Using LAMMPS with EAM, the transverse speed of sound is calculated for one of 12 crystals that contain nickel after another, until one comes within 0.020 km/s of 1.949 km/s.

For every candidate, the mean atomic mass is known in advance. Here it is:

| candidate | structure | mean atomic mass (u) |
|---|---|---|
| Ni2AgAu | C2/m | 105.6 |
| CoNi3Pd4 | R3m | 82.6 |
| Fe4Ni3 | R-3m | 57.1 |
| Fe2Ni9Pt | P-3m1 | 69.6 |
| CoNiPd | P3m1 | 74.7 |
| Fe2Ni6Pd3Pt | Pmm2 | 81.5 |
| Co2Ni2PdPt3 | Amm2 | 115.9 |
| Fe2Co5NiPt8 | I-42m | 126.6 |
| CoNiCuPt | P4mm | 94.1 |
| NiAg | P4/mmm | 83.3 |
| FeNi2Pt | Pm | 92.1 |
| Zr3Al3NiCu2 | P-62m | 60.0 |

As a guide, earlier results show that crystals that contain nickel with a higher mean atomic mass mostly have a lower transverse speed of sound. First up is Zr3Al3NiCu2, with a result of 2.272 km/s. Too high. Moving to a higher mean atomic mass, the next choice is FeNi2Pt (92.1 u), which yields 2.072 km/s. Drawing a straight line through the two latest results, the target should lie near a mean atomic mass of 111.8 u. The closest remaining candidate is Co2Ni2PdPt3 (115.9 u), which yields 2.010 km/s. Since the result is above the target, a crystal with a higher mean atomic mass comes next. Fe2Co5NiPt8, at 126.6 u, gives 1.961 km/s. That matches 1.949 km/s within the tolerance, so this crystal is the one sought, found after four runs.